The task is to find the share of Hf replaced by Nb at which HfTe2 (CdI2 type) has a density of states near the Fermi level of 0.20 states/eV per atom, to within 0.02 states/eV per atom. The calculations use r2SCAN+D3(BJ) in VASP. Only the following settings are available for runs: 0, 33.3, 66.7 and 100 %.

We begin at 100 % and obtain 0.56 states/eV per atom.

The result at the extreme setting exceeds the target, which leaves settings on a single side. Of these, 66.7 % is the next to run, and it returns 0.55 states/eV per atom.

Not far enough yet. The next setting along the same direction is 33.3 %, and it gives 0.51 states/eV per atom.

We moved in the right direction, but not far enough. The next run, at 0 %, gives 0.21 states/eV per atom.

The value falls within the tolerance, so no further runs are needed. In all, the search took four runs.